Out of 10 crystals of three elements, which one comes to a minimum direct gap of 4.203 eV, within 0.100 eV? We check the candidates one after another with HSE06 in VASP. The atomic positions and cell shapes come from an earlier relaxation with LDA. To guide the search, the mean atomic mass of each candidate is listed below:

| candidate | structure | mean atomic mass (u) |
|---|---|---|
| BaTiO3 | R3m | 46.64 |
| In2CS | P3m1 | 68.43 |
| Si4GeSn5 | Imm2 | 77.85 |
| SiSe2O6 | P2_1/c | 31.34 |
| Zn4SeS3 | P3m1 | 54.58 |
| Al2CO | P-6m2 | 20.49 |
| TiSi5N8 | I-4 | 21.45 |
| K2SeO | P6_3mc | 43.29 |
| MoTe3O12 | Im-3m | 41.92 |
| Sc2InN3 | P-3m1 | 41.13 |

Past results for crystals of three elements point the way, since a higher mean atomic mass in these crystals has mostly come with a smaller minimum direct gap.

1. Zn4SeS3 goes first, and its minimum direct gap comes out at 3.076 eV.
2. The value lies below the target. A crystal with a lower mean atomic mass should help, so Sc2InN3 (41.13 u) is next, giving 2.145 eV.
3. The result for Sc2InN3 moved away from the target, against the rule of thumb, so the mean atomic mass is not all that counts. The search goes on. Since the value falls short, we look for a lower mean atomic mass and choose TiSi5N8, with 21.45 u. Its result is 4.260 eV.

With this result, the search is over: this is the crystal we wanted, found after three runs.